For SiGe5N8 (I-4), the band gap depends on biaxial strain in the (001) plane. The aim is a value of 3.62 eV, within 0.02 eV. The calculations are done with HSE06@PBE in GPAW 26.7.0. The crystal structures were relaxed beforehand with r2SCAN. The settings at which a calculation may be performed are restricted to -1, 0, +1 and +2 %.

The first run is at -1 %. It gives 3.90 eV. The first value was too high. It came from a setting at the end of the range. Every other setting lies on the same side. We try +1 % and get 3.62 eV. The value is close enough to the target. No further runs are needed.